A target elastic constant C44 sought across crystals that contain carbon

The question considered is which of 9 crystals that contain carbon reaches an elastic constant C44 of 99.8 GPa, with a tolerance of 4.0 GPa. The elastic constant C44 is computed candidate by candidate, with PET-OMat-S+D3(BJ) in UPET. Each candidate's volume per atom has already been calculated. The values are given in the table below.

```
candidate          volume per atom (Å³)
Si5CN8 (I-4)                        8.9
Si7SnC8 (R3m)                      10.9
SnC (zinc blende)                  16.0
In4SeC2S (I-4)                     21.4
NbGaC2 (P6_3mc)                    13.5
SiGeSn4C4 (I-4)                    16.5
VInC2 (P6_3mc)                     13.8
Si3PbC4 (P3m1)                     12.0
SiSnC2 (P6_3mc)                    13.1
```

The choice of candidate is guided by earlier results for crystals that contain carbon: where the volume per atom is larger, the elastic constant C44 is mostly lower.

The first calculation, for SnC, yields 117.4 GPa. To bring the result down, a crystal with a larger volume per atom is chosen, namely SiGeSn4C4 at 16.5 Å³, and it yields 99.2 GPa. This crystal is the one that was sought, and the search ends here.